## Searching crystals of space group Imm2 for a target longitudinal speed of sound

Find one of 15 crystals of space group Imm2 whose longitudinal speed of sound is 5.708 km/s, within 0.100 km/s. You compute the candidates one after another using PET-OMAD-S in UPET 0.3.1.

For each candidate we already know the mean nearest-neighbour distance from previous calculations, as the table shows.

| candidate | mean nearest-neighbour distance (Å) |
|---|---|
| ZrHfNbN3 | 2.2139 |
| Ga3SbAsP | 2.4532 |
| B3SbAsP | 2.0612 |
| In3BiTe4Se2 | 2.9767 |
| Si5Sn | 2.3841 |
| ZrHfSi2SeS | 2.6209 |
| Zn5TeSe3S | 2.4336 |
| Al3PN2 | 1.9765 |
| Ga2InAs2P | 2.4181 |
| Al3Sb2P | 2.4727 |
| VWN2 | 2.1140 |
| Mg5TeSe4 | 2.5895 |
| In3SbAsP | 2.6375 |
| Al3SbAsP | 2.4640 |
| Si4GeSn | 2.4186 |

Past results for crystals of space group Imm2 guide the search. In these crystals a larger mean nearest-neighbour distance mostly means a lower longitudinal speed of sound. The search begins with Zn5TeSe3S. The calculation yields a longitudinal speed of sound of 4.330 km/s. The value is too low. Next is ZrHfNbN3, whose mean nearest-neighbour distance of 2.2139 Å is smaller, and the result is 6.689 km/s. The last two points suggest, on a straight line, a mean nearest-neighbour distance of roughly 2.3053 Å. Among the remaining crystals Si5Sn is closest, at 2.3841 Å. Its result is 6.290 km/s. The result lies above the target. You move to a larger mean nearest-neighbour distance and pick Si4GeSn (2.4186 Å), which yields 5.762 km/s. The value is close enough to 5.708 km/s, so this crystal is the answer.